Finding the biaxial strain in the (001) plane at which the phonon-limited electron mobility at 300 K normal to the strained plane of AlP (zinc blende) is 697.0 cm²/(V s), within 20.0 cm²/(V s), took several PBEsol calculations in Quantum ESPRESSO 7.5, which I describe below. The mobility also draws on other calculations: HSE06 bands from VASP, and GGA electron–phonon couplings from Quantum ESPRESSO. Runs are possible only at -1, -0.5, 0, +0.5 and +1 %, so that is the set of settings to choose from.

My starting point was 0 %, and the result there was 521.5 cm²/(V s). Since the result was too low and one point alone gives no direction, I added a run at +0.5 %, which came out at 314.8 cm²/(V s). A linear estimate from the last two runs gives roughly -0.42 %, and since -0.5 % is the nearest available setting, I ran that and obtained 685.8 cm²/(V s). Since this lies within the tolerance, the search was complete after three runs.

All of the runs described so far are listed below, from first to last.

```
strain (%)  phonon-limited electron mobility at 300 K normal to the strained plane (cm²/(V s))
0                                                                                        521.5
0.5                                                                                      314.8
-0.5                                                                                     685.8
```